### Screening crystals of three elements for a set maximum zone-centre phonon frequency without LO shift

This search runs through 12 crystals of three elements, one PBE calculation in Quantum ESPRESSO at a time, until a maximum zone-centre phonon frequency without LO shift of 271.64 cm⁻¹, within 30.00 cm⁻¹, turns up. Each candidate's mean nearest-neighbour distance comes from earlier calculations and appears in the table below.

| candidate | structure | mean nearest-neighbour distance (Å) |
|---|---|---|
| Cs3BrCl2 | Immm | 3.54 |
| Hf2GeO6 | C222 | 1.84 |
| Cs2SnCl6 | Fm-3m | 2.77 |
| CoAgO2 | R-3m | 2.11 |
| K5ICl4 | P4/mmm | 3.24 |
| B2SbAs | P-4m2 | 2.16 |
| TaCu3Te4 | P-43m | 2.63 |
| LiAgO | P4/mmm | 2.10 |
| Al2PtRh | P4/mmm | 2.63 |
| Na3LiI4 | P-43m | 2.92 |
| KTaO3 | Cmcm | 2.04 |
| Si5SnC6 | P3m1 | 1.91 |

Earlier results for crystals of three elements show that those with a larger mean nearest-neighbour distance mostly have a lower maximum zone-centre phonon frequency without LO shift. This trend guides the choice of candidates. The first candidate is Cs3BrCl2, and its maximum zone-centre phonon frequency without LO shift comes out at 106.39 cm⁻¹. Since the value lies below the target, we choose K5ICl4 for its smaller mean nearest-neighbour distance, 3.24 Å. Its result is 185.11 cm⁻¹. A linear estimate from the last two results points to a mean nearest-neighbour distance near 2.91 Å. The closest candidate left is Na3LiI4, at 2.92 Å, which yields 246.59 cm⁻¹. This crystal fits the target, and the search finishes after three runs.